The aim is to find which of 10 crystals of space group P2/m has an effective hole mass of 0.71 mₑ, within 0.04 mₑ. The effective hole mass is calculated for one candidate at a time with PBE+D3(BJ) in VASP. Earlier calculations provide the minimum direct gap for all candidates, as listed below.

```
candidate  minimum direct gap (eV)
Hf3SnS8                       1.12
Ga4TeSe3                      0.55
ScAgI4                        0.82
Al2PBrCl2                     1.93
NbGaO4                        2.67
HfPtS4                        0.92
SnPbI4                        1.88
Sb2TeSeS                      0.44
MgPb3I8                       2.55
Ga2Te2ICl                     1.50
```

Earlier results for crystals of space group P2/m show that those with a larger minimum direct gap mostly have a larger effective hole mass. This was used to guide the choice.

Starting with Hf3SnS8, the calculated effective hole mass is 0.65 mₑ. Too low a value calls for a larger minimum direct gap. The next candidate, Ga2Te2ICl with 1.50 eV, gives 0.68 mₑ. The search ends here, as this crystal fits the target. In total, two runs were made.